The question here is which pressure gives Zr (hcp) a lattice parameter a of 3.1628 Å, to within 0.0030 Å. Calculations with EAM, run in LAMMPS, are used to answer it. Calculations are available only at the following settings: 0, 2, 4 and 6 GPa.

A first calculation at 0 GPa returns 3.2340 Å. The present result is too high, and pressure usually shortens the lattice parameters. This points to 4 GPa as the next setting. There the value comes out at 3.1872 Å. From the last two results a linear estimate of 6.1 GPa follows. The nearest available setting to this is 6 GPa, which gives 3.1641 Å. With this the target of 3.1628 Å is met within the tolerance, and the search is complete.